Volume per atom of GaInSe2 (I4/mcm) as a function of biaxial strain in the (100) plane

Task: find the biaxial strain in the (100) plane at which GaInSe2 (I4/mcm) has a volume per atom of 26.883 Å³, give or take 0.070 Å³. Each run uses rVV10 in VASP. The available settings are -4.5, -3, -1.5 and 0 %. No others can be run.

Run one, at −3 %, returns 25.938 Å³. So far the value is too low. Since stretching a crystal usually gives it more volume, the search moves to −1.5 %. The result is 26.386 Å³. A linear estimate from the last two points puts the target near +0.2 %. We run at 0 %, the closest setting on offer, and get 26.857 Å³. This meets the target of 26.883 Å³. We stop here.